Finding the pressure that gives ZnO (wurtzite) a chosen minimum direct gap

The question here is at which pressure the minimum direct gap of ZnO (wurtzite) reaches 0.86 eV, within 0.01 eV. We answer it with calculations using LDA in FLEUR MaX-R8.1. The crystal structures were relaxed beforehand with a different method, PBEsol. Results can be looked up for the settings 0, 4, 8 and 12 GPa, but not for any intermediate setting.

The first run, at 0 GPa, gives 0.74 eV.

The first run was made at an extreme setting, and the result was below the target. Only one side of the range is left to try. With 8 GPa the value is 0.82 eV.

A straight line through the last two runs reaches the target at about 12.0 GPa. The nearest setting available is 12 GPa, which gives 0.86 eV.

That is close enough to the target of 0.86 eV, and the search ends after three runs.